The question for InP (zinc blende) is at which biaxial strain in the (001) plane its mean nearest-neighbour distance reaches 2.516 Å, within 0.001 Å. We are answering it with LDA calculations in GPAW. We can carry out the calculations at -1.5, -1, -0.5 and 0 %, and at no other settings.

We started at 0 % and got 2.520 Å. Our current value is too high, and stretching a crystal usually moves its atoms apart. That tells us which side to search, so the next setting was -1 %, giving 2.513 Å. Following a straight line through the last two runs, the target should be near -0.57 %. At -0.5 %, the nearest setting available, we get 2.516 Å. This is close enough to the target of 2.516 Å, and we stop after three runs.